Adjusting thickness of a hydrogen-capped film with (11-20) faces to reach a target electron affinity in Si (P6_3/mmc)

For Si (P6_3/mmc), the thickness of a hydrogen-capped film with (11-20) faces is varied until the electron affinity comes to 2.5 eV within 0.1 eV, with each run calculated by PBE in GPAW. As input, the calculations used structures previously relaxed with PBEsol. Runs are possible only at the following settings: 3.8, 7.7, 11.5 and 15.3 Å.

The first run, at 15.3 Å, gives 3.6 eV. Starting from an end setting gave a result that is too high. The search therefore proceeds in the one direction left open, to 7.7 Å, where the result is 3.2 eV. That step went the right way but not far enough, so the next run is at 3.8 Å. It gives 2.6 eV. This lies within the tolerance, so the search ends here.